Calculations with PBEsol in ABINIT 10.8.3 are used to answer one question: at which biaxial strain in the (10-10) plane does SiC (wurtzite) reach a minimum direct gap of 3.752 eV, within 0.009 eV? Only a fixed set of settings can be run: 0, +1.5, +3 and +4.5 %.

A first calculation at 0 % gives 3.873 eV. The first setting tried was the outermost one available. The value it produced was too high. Only one direction is left open. The next run uses +3 % and returns 3.753 eV. This meets the target of 3.752 eV within the tolerance. The search took two runs.